The biaxial strain in the (100) plane at which the volume per atom of Pb3O4 (Pbam) reaches 17.60 Å³, within 0.04 Å³, is sought by calculations with PET-OMat-S in UPET. No settings other than -1.5, -0.75, 0, +0.75 and +1.5 % were considered in the runs.

At 0 %, the first run yields 17.79 Å³.
So far the value is too high. -0.75 % is tried next, since stretching a crystal usually gives it more volume. It gives 17.62 Å³.
With this, the tolerance is satisfied. In total, two runs were made.